The question considered here is which of 12 crystals that contain phosphorus reaches a volume per atom of 11.0 Å³ to within 0.7 Å³. Calculations in VASP with revTPSS address it, candidate by candidate. Values of the mean atomic mass, available beforehand for every candidate, are collected in the table below.

```
candidate   structure  mean atomic mass (u)
SrZn2P2         P-3m1                 56.07
MoP           WC type                 63.46
Cu3P        ReO3 type                 55.40
InP         NiAs type                 72.90
Ga3InAsP3          Cm                 61.48
Ba3PN           Pm-3m                 91.39
In2SbP          P-4m2                 95.59
Ca3Ag3As2P      P-62m                 69.41
AlP              R-3m                 28.98
B4SbP3           Amm2                 32.24
HfTiPC           P3m1                 67.34
Ca2MgP2O8        R-3m                 22.65
```

As earlier results for crystals that contain phosphorus show, those with a higher mean atomic mass mostly have a larger volume per atom as well, and this relationship informs the order in which candidates are examined. As the first candidate, Ba3PN is calculated, yielding a volume per atom of 31.8 Å³. To lower the result, a candidate with a lower mean atomic mass is selected, namely Ca2MgP2O8 (22.65 u). It yields 11.1 Å³. With this result, the crystal sought has been found, the target of 11.0 Å³ having been met after two runs.